### The pressure that brings SrF2 (fluorite) to a chosen minimum direct gap

The goal is to find the pressure at which the minimum direct gap of SrF2 (fluorite) comes to 9.25 eV, give or take 0.03 eV. The tool for this is HSE06, run in VASP 6.6.1. Before these calculations, the structures had already been relaxed with PBE. Runs were possible at a fixed set of values, namely 0, 2, 4, 6 and 8 GPa.

A first run at 2 GPa returns 9.09 eV. The value is too low. One run cannot tell us the direction, so we try 6 GPa next. The result is 9.37 eV. A straight line through the last two runs reaches the target at about 4.3 GPa. The nearest available setting is 4 GPa, which gives 9.24 eV. This result is close enough to the target of 9.25 eV. The search is over after three runs.

The runs are gathered in the table that follows. Their order matches the order in which they were made.

<table>
<tr><th>pressure (GPa)</th><th>minimum direct gap (eV)</th></tr>
<tr><td>2</td><td>9.09</td></tr>
<tr><td>6</td><td>9.37</td></tr>
<tr><td>4</td><td>9.24</td></tr>
</table>